Matching a chosen maximum zone-centre phonon frequency without LO shift within a set of crystals of three elements

We want to find, among 13 crystals of three elements, one with a maximum zone-centre phonon frequency without LO shift of 728.0 cm⁻¹ give or take 30.0 cm⁻¹. Each candidate is calculated in turn using UPET with PET-MAD-S 1.6. The table below lists the mean atomic mass of each candidate, which is already known.

```json
[
  {"candidate": "ZrCrO5", "structure": "Pm", "mean atomic mass (u)": 31.9},
  {"candidate": "Al2SbAs", "structure": "Pmn2_1", "mean atomic mass (u)": 62.7},
  {"candidate": "Si4GeSn", "structure": "P3m1", "mean atomic mass (u)": 50.6},
  {"candidate": "NaBO2", "structure": "I-42d", "mean atomic mass (u)": 16.4},
  {"candidate": "TiAl6W", "structure": "C2/m", "mean atomic mass (u)": 49.2},
  {"candidate": "TlSbF8", "structure": "Amm2", "mean atomic mass (u)": 47.8},
  {"candidate": "Hf2SnC", "structure": "P6_3/mmc", "mean atomic mass (u)": 121.9},
  {"candidate": "Cs4RbF5", "structure": "C2/m", "mean atomic mass (u)": 71.2},
  {"candidate": "TiTa2N3", "structure": "I4/mmm", "mean atomic mass (u)": 75.3},
  {"candidate": "SrAgN", "structure": "P4_2/mmc", "mean atomic mass (u)": 69.8},
  {"candidate": "MoSiC", "structure": "I4mm", "mean atomic mass (u)": 45.3},
  {"candidate": "SrHfSb6", "structure": "Cm", "mean atomic mass (u)": 124.6},
  {"candidate": "ZnCdSe2", "structure": "R3m", "mean atomic mass (u)": 83.9}
]
```

The search draws on a trend seen in earlier results for crystals of three elements: a higher mean atomic mass mostly comes with a lower maximum zone-centre phonon frequency without LO shift.

We start with Cs4RbF5, which gives 211.9 cm⁻¹.

We need to go up, so we try NaBO2, whose mean atomic mass of 16.4 u is lower. The calculation gives 987.7 cm⁻¹.

Drawing a straight line through the two latest results, we expect the target near a mean atomic mass of 34.7 u. The closest remaining candidate is ZrCrO5 (31.9 u), which gives 858.7 cm⁻¹.

A linear estimate from the last two results points to a mean atomic mass of roughly 47.6 u. We take TlSbF8, at 47.8 u the nearest one left, and obtain 723.5 cm⁻¹.

This is the crystal we were looking for, and the search ends here.